# Tuning the maximum atomic spin moment of TlFeO3 (R-3c) by changing the biaxial strain in the (10-10) plane

We searched for the biaxial strain in the (10-10) plane at which TlFeO3 (R-3c) had a maximum atomic spin moment of 2.694 μB, allowing a deviation of 0.008 μB. All runs used PBE in GPAW 26.7.0. We could only run calculations at -3, -2, -1 and 0 %, so we limited the search to these settings.

Our first run was at 0 %. It gave 2.792 μB.

We had started at one end of the range, and the result there was already too high. Because no setting lay further out on that side, the search could only continue in the other direction. The next run used -1 % and returned 2.748 μB.

A straight line through the last two runs reached the target at about -2.2 %. The nearest setting available was -2 %, which gave 2.691 μB.

This met the target of 2.694 μB within the tolerance, so we stopped.